Candidates: 13 crystals of space group P4mm. Wanted: a density of states near the Fermi level of 0.32 states/eV per atom, tolerance 0.04 states/eV per atom. The density of states near the Fermi level is computed candidate by candidate with LDA in VASP. Before these calculations, the geometries were relaxed with PBE. Already available for all candidates: the mean atomic mass.

| candidate | mean atomic mass (u) |
|---|---|
| ScTaFeCo | 85.2 |
| Mn3Co3Pt2 | 91.5 |
| Co2NiCu4Pt | 78.2 |
| LaCeTa2Se2 | 133.1 |
| MgHfOs2C4 | 78.9 |
| Ta4PBr | 139.1 |
| FeCoNiPd | 70.0 |
| NbCr2WN2 | 68.1 |
| Ti2HgC2 | 64.1 |
| LaCeTa2Te2 | 149.4 |
| Co2Cu4PtRu | 83.5 |
| LaCeTa2S2 | 117.5 |
| MnFeCoPt | 91.2 |

For crystals of space group P4mm, earlier results link mean atomic mass and density of states near the Fermi level. A higher mean atomic mass mostly means a higher density of states near the Fermi level. The next candidate is chosen on that basis.

Starting candidate: Co2NiCu4Pt, with 0.79 states/eV per atom. That is too high. Next comes a crystal with a lower mean atomic mass: Ti2HgC2, at 64.1 u. It gives 0.30 states/eV per atom. This is the crystal that was looked for. The search ends here.